## Selecting from crystals that contain germanium by band gap

Which of 9 crystals that contain germanium has a band gap of 0.64 eV, within 0.08 eV? We calculate the band gap one candidate at a time with revPBE in GPAW. We start from the mean nearest-neighbour distance of the candidates, as found in earlier calculations.

```
candidate    structure  mean nearest-neighbour distance (Å)
Si6GeSn            R3m                                 2.44
Ge3N4            Fd-3m                                 1.96
TaGe       zinc blende                                 2.55
Si3Ge            P-3m1                                 2.40
Ge2Se3S             C2                                 2.34
MoGe2           I4/mmm                                 2.70
GeO2             Fd-3m                                 1.75
Ni2Ge         P6_3/mmc                                 2.41
Mg4GeSn         P4/mmm                                 2.86
```

We are guided by a trend from earlier results for crystals that contain germanium: a larger mean nearest-neighbour distance mostly comes with a smaller band gap.

We start with Ni2Ge, which gives 0.00 eV. Since the value falls short, we try Ge2Se3S, whose mean nearest-neighbour distance is smaller at 2.34 Å. It gives 1.90 eV. Drawing a straight line through the latest two results gives a mean nearest-neighbour distance of about 2.39 Å. We calculate Si3Ge (2.40 Å) and obtain 0.49 eV. The search ends without a hit. Going by the results so far and the rule we followed, the mean nearest-neighbour distance of the wanted crystal should lie between 2.34 Å and 2.40 Å. None of the untried candidates meets this. For reference, the nearest result was 0.49 eV, for Si3Ge.